Sc2GeTe3Se (Imm2): finding the thickness of a film with (010) faces that gives the wanted minimum direct gap

The task: find the thickness of a film with (010) faces at which Sc2GeTe3Se (Imm2) has a minimum direct gap of 0.935 eV, within 0.020 eV. We use PBEsol in the unnamed plane-wave code for each run. Only a fixed set of settings can be run: 5.8, 8.7, 11.6 and 14.5 Å.

First run: at 14.5 Å, we get 0.531 eV.

Since the first setting was at the end of the list and gave a value that is too low, the remaining settings all lie on one side. We take 8.7 Å. The result is 0.672 eV.

We moved in the right direction but fell short. So we go on to 5.8 Å. It gives 0.928 eV.

That falls within the tolerance. We are done after three runs.